**Which of the crystals that contain indium has the wanted Young's modulus**

The task: find, among 12 crystals that contain indium, a crystal whose Young's modulus equals 46.6 GPa to within 8.0 GPa. PET-OMat-S calculations in UPET handle one candidate at a time.

From earlier calculations we already know the mean nearest-neighbour distance of every candidate. The table collects these values.

| candidate | structure | mean nearest-neighbour distance (Å) |
|---|---|---|
| In3Ni2Ag | Cmmm | 2.685 |
| GaIn2N3 | I4/mmm | 2.203 |
| In6SbAsP2N2 | P3m1 | 2.415 |
| Sc6Al3GaIn2N12 | P-1 | 2.169 |
| BaSrIn4As4 | P-3m1 | 2.859 |
| Zr4In2CN | P-3m1 | 2.504 |
| NbV2In | Ama2 | 2.627 |
| Al4In2BiAs4P | P3m1 | 2.522 |
| In6Ni2CuAg3Au3 | R3 | 2.709 |
| AlIn2SbAs2 | Imm2 | 2.635 |
| Al2GaIn3N6 | C2/m | 2.157 |
| AlInTe3 | P6_3/mmc | 2.820 |

Earlier results on crystals that contain indium guide the search. In that group, crystals whose mean nearest-neighbour distance is larger mostly have a lower Young's modulus.

1. The search begins with Al4In2BiAs4P and obtains 69.5 GPa.
2. That is too high, so we take a crystal with a larger mean nearest-neighbour distance: AlIn2SbAs2, with 2.635 Å. It gives 65.7 GPa.
3. The result exceeds the target. Next comes In3Ni2Ag, whose mean nearest-neighbour distance is larger at 2.685 Å, and it yields 91.5 GPa.
4. In3Ni2Ag goes against the rule of thumb and moves away from the target. The mean nearest-neighbour distance alone does not decide, and we go on. Since the value is too high, we choose AlInTe3, with a larger mean nearest-neighbour distance of 2.820 Å, and obtain 17.6 GPa.
5. A linear estimate from the last two results suggests a mean nearest-neighbour distance of roughly 2.767 Å. The closest remaining candidate is In6Ni2CuAg3Au3 (2.709 Å), which yields 48.9 GPa.

That matches the target 46.6 GPa within the tolerance, and the search stops at this crystal after five runs.